## Finding a crystal with a chosen volume per atom among crystals of space group Pnma

Out of 12 crystals of space group Pnma, the goal is one with a volume per atom of 17.0 Å³, within 0.4 Å³. Candidates are calculated one after another with SevenNet-l3i5 in SevenNet.

The table below gives the known mean atomic mass of each candidate.

```
candidate  mean atomic mass (u)
RhGe                      87.77
Sc2Se3                    65.37
HfSi                     103.29
SrSnO3                    50.87
NbMnP                     59.61
La2S2O                    71.59
PbZrO3                    69.28
MnO2                      28.98
FeAs                      65.38
CrP                       41.48
WP                       107.41
NiSi                      43.39
```

For crystals of space group Pnma, previous results suggest that the mean atomic mass and the volume per atom tend to rise together. So a candidate with a higher mean atomic mass is likely to have a larger volume per atom as well. The calculation for PbZrO3, the first candidate, gives 14.6 Å³. The result is below the target, so I moved to a crystal with a higher mean atomic mass, namely RhGe (87.77 u). That gives 15.6 Å³. To bring the value up, the next candidate needs a higher mean atomic mass. That is HfSi, with 103.29 u, which gives 17.2 Å³. So this crystal is the one, found after three runs.